Target: a volume per atom of 11.62 Å³ for IrWO4 (I4_1md), within 0.01 Å³. Setting varied: strain along [100] under uniaxial stress. Each run is calculated with CHGNet 0.3.0 in the chgnet package. Calculations can be performed at -1.6, -0.8, 0, +0.8 and +1.6 % only.

The first run, at +1.6 %, gives 11.69 Å³. The result is too high, and because stretching a crystal usually gives it more volume, the search moves to 0 %. This run gives 11.56 Å³. From the last two runs, a linear estimate places the target at about +0.74 %. At +0.8 %, the nearest setting available, the result is 11.62 Å³. The result matches the target 11.62 Å³ within the tolerance, so no further runs are needed.